### Searching point defects in crystals that contain nitrogen for a target change in volume per atom

We search 9 point defects in crystals that contain nitrogen for one with a change in volume per atom of 13.384 %, within 0.400 %, and calculate each candidate in turn with PET-OMAD-S in UPET.

We start from the distance to the site's neighbours of each candidate, which earlier calculations provide. These values appear in the table below.

```
candidate  crystal structure                      defect  mean distance to neighbours (Å)
Ga5AsP2N2                R3m                      20% Mg                             2.02
ScZr2InN4                R3m  Cd-doped, cell of 32 atoms                             2.38
LuYN2                  P-3m1                     16.7% S                             2.73
AlGa4P2N3                R3m                    11.1% Si                             2.31
TaNbCN                  P3m1   O-doped, cell of 36 atoms                             2.27
TaW7N8                    Pm  Bi-doped, cell of 32 atoms                             2.87
HfTiN2                 P-3m1                    16.7% Ta                             2.19
Ti2CN                   R-3m                      25% Se                             2.36
Ti2NbCN2                Imm2                       10% P                             2.34
```

Earlier results for point defects in crystals that contain nitrogen suggest a rule of thumb. If the distance to the site's neighbours is larger, the change in volume per atom is mostly larger as well, and this steers the search.

We begin with Ti2CN with 25% Se and obtain a change in volume per atom of 10.087 %. This is too low, so we move to a crystal with a larger distance to the site's neighbours: Cd-doped ScZr2InN4, with 2.38 Å. It gives 0.350 %. The result for Cd-doped ScZr2InN4 runs against the rule of thumb, so other factors besides the distance to the site's neighbours play a part. Since the value is too low, we try Bi-doped TaW7N8, which has a larger distance to the site's neighbours (2.87 Å). It gives 13.613 %. So this crystal is the one we look for, found after three runs.